At which strain along [001] under uniaxial stress does the uniaxial stress of Zr2HfN3 (I4/mmm) reach −10.236 GPa, within 0.900 GPa? We answer this with PBEsol calculations in VASP 6.6.1. For this question, the workflow performs runs at -1.6, -0.8, +0.8 and +1.6 % and at no intermediate setting.

At −0.8 %, the first calculation yields −4.663 GPa. The value so far is too high. Since more stretching needs more tensile stress, the search moves to −1.6 %, which gives −9.700 GPa. This value falls within the tolerance, and the search concludes.